For Mn3GaFe3Bi (P-6m2), the goal is a volume per atom of 13.39 Å³ within 0.01 Å³, and the strain along [0001] under uniaxial stress that gives it is sought through PBE calculations in VASP. Only the settings -3, -2, -1 and 0 % were available for the runs.

The first run, at 0 %, gives 13.54 Å³. With the value too high, the choice of the next setting follows from the fact that stretching a crystal usually gives it more volume. It is -1 %, with a result of 13.48 Å³. That step was in the right direction yet too small. Going further, to -2 %, gives 13.43 Å³. From a linear estimate through the last two runs, the target lies near -2.8 %, so the next run is at -3 %, the closest setting available. It gives 13.39 Å³. Here the target of 13.39 Å³ is met within the tolerance, after four runs in total.